This entry records the search for a crystal, among 9 crystals that contain sodium, with a mean nearest-neighbour distance of 2.8390 Å, within 0.0200 Å. The mean nearest-neighbour distance is calculated with PET-OMat-S+D3(BJ) in UPET 0.3.1, one candidate at a time.

For all candidates, the mean atomic mass is available in advance, as shown below.

```
candidate,mean atomic mass (u)
KNaH2Se2 (Pm),37.01
NaCl (NiAs type),29.22
Na4Se5S (Cm),51.89
Na2CdSe2 (Ibam),63.27
Na2Se3 (Cmc2_1),56.58
CsNaPb2Cl6 (P4/mmm),78.30
NaScTe2 (I4/mcm),80.79
NaI (rock salt),74.95
NaBeBi (P6_3/mmc),80.33
```

The search is guided by earlier results for crystals that contain sodium: in these, a higher mean atomic mass is mostly accompanied by a larger mean nearest-neighbour distance.

The initial calculation, for Na2Se3, returns 2.6886 Å.

This lies below the target. With its higher mean atomic mass of 63.27 u, Na2CdSe2 is calculated next and gives 2.7467 Å.

The straight line defined by the last two results meets the target at a mean atomic mass of approximately 73.90 u. The next calculation is therefore for NaI, whose mean atomic mass of 74.95 u is the closest available, and it gives 3.1830 Å.

After three runs, the search is closed without a result. The rule used to select candidates, taken together with the values already computed, places the required mean atomic mass between 63.27 u and 74.95 u. No untried candidate lies in this range. Of the crystals examined, Na2CdSe2 came nearest, with 2.7467 Å.